We want to find, among 10 crystals of four elements, a crystal whose maximum zone-centre phonon frequency without LO shift is 644.71 cm⁻¹, allowing 20.00 cm⁻¹. The maximum zone-centre phonon frequency without LO shift is calculated for one candidate after another with r2SCAN in the unnamed code. For each candidate the volume per atom is known from earlier calculations, and the values are as follows.

| candidate | structure | volume per atom (Å³) |
|---|---|---|
| Ga2In2Sb3As | Pmm2 | 30.30 |
| LiGaSeS | I2_12_12_1 | 21.58 |
| Ba2HfTiO6 | Fm-3m | 13.60 |
| Cs4HfGeCl12 | R-3m | 31.37 |
| Zr2Mo2CN | I-4m2 | 14.41 |
| AlGa2InAs4 | P3m1 | 24.16 |
| ThKCuS3 | Cmcm | 25.11 |
| BaNa2SiTe4 | I-42m | 35.24 |
| Cd2Sn2AsP3 | C2 | 26.19 |
| Zn2GaPN4 | I-4 | 10.60 |

For crystals of four elements, earlier results suggest that where the volume per atom is larger, the maximum zone-centre phonon frequency without LO shift is mostly lower. That points us toward the next candidate.

First we calculate AlGa2InAs4 and obtain 368.72 cm⁻¹.

Since the value is too low, we pick a candidate with a smaller volume per atom. That is Zr2Mo2CN, at 14.41 Å³, which yields 658.32 cm⁻¹.

So this is the crystal in question, and no further candidates need to be checked.